This section determines the thickness of a film with (10-10) faces at which the electron affinity of ZnTe (wurtzite) reaches 3.066 eV, within 0.010 eV. The question is answered by calculations with HSE06@PBE in GPAW 26.7.0. The atomic positions and cell shapes were taken from earlier relaxations carried out with PBEsol. Results can be obtained at 3.7, 7.4, 11.1 and 14.8 Å, and at no other settings.

A first calculation is carried out at 7.4 Å and returns 3.037 eV. The result lies below the target. Since one run alone does not show which way to go, a further calculation follows at 14.8 Å. It yields 3.129 eV. Since the runs at 7.4 Å and 14.8 Å enclose the target, a setting between them, 11.1 Å, is chosen next. It yields 3.064 eV. This agrees with the target within the tolerance, so no further calculation is required.